The goal is a Young's modulus of 208.9 GPa, within 6.0 GPa. There are 13 crystals of space group P-42m that contain nitrogen to choose from, and each is calculated with PET-OMat-S in UPET 0.3.1 only when needed. Before starting, look at the mean nearest-neighbour distance of the candidates, which earlier calculations provide:

| candidate | mean nearest-neighbour distance (Å) |
|---|---|
| ScAl2InN4 | 1.98 |
| ScAlGa2N4 | 1.96 |
| ScAl2GaN4 | 1.95 |
| YAl2GaN4 | 1.99 |
| Y2ScGaN4 | 2.11 |
| Al2GaInN4 | 1.96 |
| B4As2PN | 1.84 |
| Al4As2PN | 2.17 |
| YAl2InN4 | 2.01 |
| ZnGa6SiN8 | 1.89 |
| YAlGa2N4 | 1.99 |
| AlGaIn2N4 | 2.00 |
| In4As2PN | 2.41 |

The choice is guided by earlier results for crystals of space group P-42m that contain nitrogen, where a lower Young's modulus is mostly found together with a larger mean nearest-neighbour distance.

We start with ScAl2InN4. Its Young's modulus comes out as 191.7 GPa. That is too low, so the next candidate should have a smaller mean nearest-neighbour distance: ScAl2GaN4, with 1.95 Å. It gives 203.6 GPa. That is within the tolerance, so this crystal is the answer, found after two runs.